The aim here is to find which of 14 crystals that contain oxygen has a mean nearest-neighbour distance of 2.399 Å within 0.020 Å, calculating the mean nearest-neighbour distance with r2SCAN in VASP for one candidate at a time.

The mean atomic mass, already known for each candidate, is listed in the following table.

| candidate | structure | mean atomic mass (u) |
|---|---|---|
| GdGaO3 | cubic perovskite | 55.0 |
| ZrHfTaNbO8 | Cmm2 | 56.0 |
| Zr3HfO8 | C222 | 48.3 |
| Si3Ge2O10 | Imm2 | 26.0 |
| BaMnO3 | R3m | 48.1 |
| CdHgO2 | P4/mmm | 86.2 |
| Mg5HgO6 | P-6m2 | 34.8 |
| Li7NbO6 | R3 | 17.0 |
| Sr3Zr2SnO9 | P4/mmm | 47.2 |
| HfVO4 | I4_1md | 48.9 |
| LuNbO4 | P-4m2 | 55.3 |
| TaSbO5 | Pmc2_1 | 54.7 |
| Zr2HfTiO8 | Amm2 | 44.7 |
| Ag3Bi2SbO6 | P-3m1 | 79.9 |

Among crystals that contain oxygen, a higher mean atomic mass has mostly gone along with a larger mean nearest-neighbour distance in earlier results, which served as a guide in this search.

The search begins with LuNbO4, which gives a mean nearest-neighbour distance of 2.071 Å. As the result falls short of the target, CdHgO2, with a higher mean atomic mass of 86.2 u, is calculated next and gives 2.397 Å. This crystal meets the target within the tolerance and ends the search.